The aim was to find the biaxial strain in the (001) plane at which the volume per atom of Li5PS4Cl2 (Amm2) reached 18.154 Å³ within 0.020 Å³. This was determined from r2SCAN calculations in VASP. The grid of settings comprised -1, -0.5, 0, +0.5 and +1 % only.

At 0 %, the initial calculation yielded 18.398 Å³.

The result was too high. It is known that stretching a crystal usually gives it more volume. The search therefore moved to -1 %, and this run gave 18.161 Å³. This lay close enough to the target of 18.154 Å³, and the search stopped after two runs.